At which biaxial strain in the (001) plane would the density of La2ZnAgSb4 (P-4m2) come to 7.12 g/cm³, within 0.01 g/cm³? This was determined by RPBE calculations in SIESTA 5.4.2. Runs were possible only at the following settings: -3, -2, -1 and 0 %.

The first run, at 0 %, gave 6.98 g/cm³. The run left the value too low. As stretching a crystal usually lowers its density, the setting was moved to -1 %, and the result was 7.05 g/cm³. A straight line through the last two runs reached the target at about -2.0 %. The nearest setting available was -2 %, which gave 7.12 g/cm³. This met the tolerance, and no further runs were needed. In total, three runs were made.